Matching a required ionisation energy of Ga3AlAs4 (R3m) through the thickness of a film with (11-20) faces

For Ga3AlAs4 (R3m), the thickness of a film with (11-20) faces was varied to bring the ionisation energy to 5.11 eV, within 0.01 eV. Each run was a PBEsol calculation in VASP 6.6.1. The only settings at which runs could be carried out were 4, 6, 8 and 10 Å.

A first run was made at 4 Å. It gave 5.33 eV. With the first result too high at the outermost setting, only one direction was left to search. I then ran 6 Å, and it gave 5.11 eV. The result was within the tolerance, and the search ended here after two runs.